# Searching crystals of space group R3m that contain sulfur for a target band gap

The aim is to find, among 13 crystals of space group R3m that contain sulfur, a crystal whose band gap is 0.31 eV within 0.06 eV. We use r2SCAN+rVV10 in the unnamed code and calculate one candidate at a time.

Here are the mean nearest-neighbour distances of the candidates, from calculations done before.

| candidate | mean nearest-neighbour distance (Å) |
|---|---|
| La4Te3S3 | 3.0276 |
| Mo2TeSeS2 | 2.4853 |
| Sc2GeS4 | 2.4960 |
| WS2 | 2.4066 |
| WTeS | 2.5235 |
| Zn4CdSe2S3 | 2.3633 |
| InS | 2.5215 |
| As4Te3S3 | 2.6988 |
| MoS2 | 2.4036 |
| In4SeS3 | 2.5531 |
| GeBiSbS4 | 2.6706 |
| Be4CdSe2S3 | 2.1588 |
| Bi4Te3S3 | 2.9562 |

Earlier work on crystals of space group R3m that contain sulfur shows that their band gaps mostly fall as their mean nearest-neighbour distances grow, so the mean nearest-neighbour distance of a candidate is a fair guide to its band gap. The search begins with In4SeS3. Its calculated band gap is 1.05 eV. This is too high, so we go to a crystal with a larger mean nearest-neighbour distance: As4Te3S3, whose mean nearest-neighbour distance is 2.6988 Å. It gives 0.32 eV. So this is the crystal that matches the target of 0.31 eV, and the search ends.